Calculations with PBEsol in Quantum ESPRESSO 7.5 are used to identify which of 9 films that contain zinc has an ionisation energy of 5.40 eV, within 0.04 eV. The candidates are treated one at a time.

The following table lists the mean nearest-neighbour distance of the candidates, taken from earlier calculations.

```
candidate         crystal structure   film  mean nearest-neighbour distance (Å)
BaZnF4(110)                  Cmc2_1  4.0 Å                                 2.04
MgZn2Cd2Te5(010)               Imm2  6.7 Å                                 2.68
ZnHg4Se5(11-20)                 R3m  8.5 Å                                 2.54
Zn3CdO4(010)                     Cm  6.6 Å                                 1.93
ZnTe(10-10)                wurtzite  3.7 Å                                 2.57
ZnBeO2(110)                   I-42d  6.0 Å                                 1.66
Zn2Cd2TeSe3(010)                 Cm  4.2 Å                                 2.45
MgZnCdO3(100)                  Imm2  8.3 Å                                 1.97
Zn3BeSeS3(11-20)                R3m  5.6 Å                                 2.20
```

In earlier results for films that contain zinc, the mean nearest-neighbour distance and the ionisation energy mostly move in opposite directions: a larger mean nearest-neighbour distance goes with a lower ionisation energy. This is used to select candidates. A first calculation for MgZn2Cd2Te5(010) yields 5.16 eV. Since the value is too low, a candidate with a smaller mean nearest-neighbour distance follows, namely ZnHg4Se5(11-20) with 2.54 Å. The calculation gives 5.37 eV. The result matches the target of 5.40 eV, so this is the crystal that was looked for.